The aim is to find the pressure at which the lattice parameter b of MoSO6 (Pmn2_1) reaches 16.31 Å, within 0.04 Å. Calculations with rev-vdW-DF2 in VASP answer this. The calculations are available only at the following settings: 0, 0.5, 1 and 1.5 GPa.

Starting at 0 GPa, the calculation returns 17.09 Å.

It is known that pressure usually shortens the lattice parameters. With the current value too high, this fixes the side on which the next setting lies. The run at 1 GPa gave 16.54 Å.

Following a straight line through the two latest results, the target should lie near 1.42 GPa. The run is made at 1.5 GPa and yields 16.33 Å.

With this result, the target of 16.31 Å is met within the tolerance. The search is complete.